For Ge5Sn3Se4S4 (single layer), the biaxial strain in its plane is adjusted until the minimum direct gap comes to 0.841 eV, within 0.010 eV. The minimum direct gap is calculated with LDA+SOC in GPAW. The input structures had been relaxed with PBEsol. Runs are available only at 0, +1, +2 and +3 %.

At 0 %, the first run gives 0.752 eV. The starting setting was the most extreme one available. Its value fell short of the target. Settings on the far side do not exist, so the search moved the other way. With +1 %, the value is 0.838 eV. The target of 0.841 eV is reached within the tolerance. The search ends here after two runs.